The 11 crystals of two elements considered here are calculated one at a time with PET-MAD-S 1.6+D3(BJ) in UPET 0.3.1, until one gives a density of 3.654 g/cm³ within 0.100 g/cm³. Each candidate's mean atomic mass, known beforehand, is given in the table below.

| candidate | structure | mean atomic mass (u) |
|---|---|---|
| SnO2 | Fd-3m | 50.24 |
| HgTe | P3_221 | 164.09 |
| Bi2S3 | Pnnm | 102.83 |
| CdCl2 | CdI2 type | 61.10 |
| ZrTe5 | Cmcm | 121.54 |
| MgTe | R3m | 75.95 |
| InAs | zinc blende | 94.87 |
| HfS2 | CdI2 type | 80.87 |
| NbBr4 | C2/m | 82.50 |
| AlP | wurtzite | 28.98 |
| GeO2 | I-42d | 34.88 |

Among crystals of two elements, a higher mean atomic mass has mostly gone with a higher density in earlier results, and the choice is guided by this.

1. The search begins with CdCl2, which gives 4.113 g/cm³.
2. The result exceeds the target. The next candidate is therefore GeO2, whose mean atomic mass is lower at 34.88 u, and it yields 3.712 g/cm³.

The result falls within the tolerance of the target, so this is the crystal being sought.